# Exercise: adjusting the biaxial strain in the (111) plane to set the maximum zone-centre phonon frequency without LO shift of ZnO (zinc blende)

Using UPET 0.3.1 with PET-OMat-S, we search for the biaxial strain in the (111) plane at which the maximum zone-centre phonon frequency without LO shift of ZnO (zinc blende) equals 373 cm⁻¹ within 1 cm⁻¹. Calculations are possible at -1.5, -1, -0.5 and 0 %, but not at any setting in between.

The first calculation is made at 0 % and gives 362 cm⁻¹. At the extreme setting the value is too low. With no setting further out to try, the search has to continue on the opposite side, and -0.5 % is the next candidate. Its result is 367 cm⁻¹. A linear estimate from the last two runs puts the target at about -1.10 %. The nearest setting we can use is -1 %, giving 372 cm⁻¹. This is within the tolerance, so the search stops here.